# Searching crystals that contain niobium for a target density

10 crystals that contain niobium are candidates. Target density: 9.410 g/cm³, within 0.200 g/cm³. Each is calculated in turn with SevenNet-l3i5 in SevenNet 0.13.0. The candidates, with mean atomic mass as already known:

```
candidate           mean atomic mass (u)
TaNb2P2C (Cm)                       73.5
NbAg (Pmma)                        100.4
ScNbSiGe (Pmc2_1)                   59.6
HfTa4NbSi12 (I222)                  74.0
NbAl3 (I4/mmm)                      43.5
HfNbB4 (Immm)                       52.4
NbPb2BiO6 (Pmm2)                    81.2
NbNO (I4_1md)                       41.0
KNaNbVO6 (Pmmm)                     30.2
NbVC2 (R-3m)                        42.0
```

Earlier results for crystals that contain niobium show that those with a higher mean atomic mass mostly have a higher density. This guides the choice. Start with NbPb2BiO6. Its density is 7.598 g/cm³. That is too low, so the next candidate has a higher mean atomic mass: NbAg, with 100.4 u. It gives 9.417 g/cm³. This crystal meets the target of 9.410 g/cm³ within tolerance. Search ends.